Among 14 crystals of space group Cc, one with a volume per atom of 115.85 Å³, within 0.80 Å³, is sought. Each candidate gets a separate PBE calculation in VASP. The mean atomic mass is already known for every candidate:

```
candidate,mean atomic mass (u)
Ga2S3,47
BeCd2Te3,103
ZnBe2Se3,53
Mg2NiSe3,57
Al2H,18
AlN,20
TaAlP2SO12,29
ZrC,52
LiF,13
GaAlN2,31
AlBO2,17
Cs,133
AlIn2As3,80
Be2P,16
```

Earlier results for crystals of space group Cc show that a higher mean atomic mass mostly goes with a larger volume per atom. This guides the choice. First calculated is GaAlN2: 11.18 Å³. Too low, so the search moves to a higher mean atomic mass and takes Cs (133 u), which yields 116.18 Å³. This crystal fits the target, and no further candidates are needed.